## Hf9W4S (P6_3/mmc): the biaxial strain in the (0001) plane required for a given density

The question was at which biaxial strain in the (0001) plane the density of Hf9W4S (P6_3/mmc) reaches 14.69 g/cm³, within 0.03 g/cm³. It was answered by calculations with PBEsol in VASP. Runs can only be carried out at the following settings: -2, -1, 0, +1 and +2 %.

A value of 14.55 g/cm³ was obtained from the first run, at 0 %. So far the value is too low. The next setting, -1 %, was picked on the side indicated by the fact that stretching a crystal usually lowers its density, and it gave 14.71 g/cm³. This lies within the tolerance, and the search was stopped after two runs.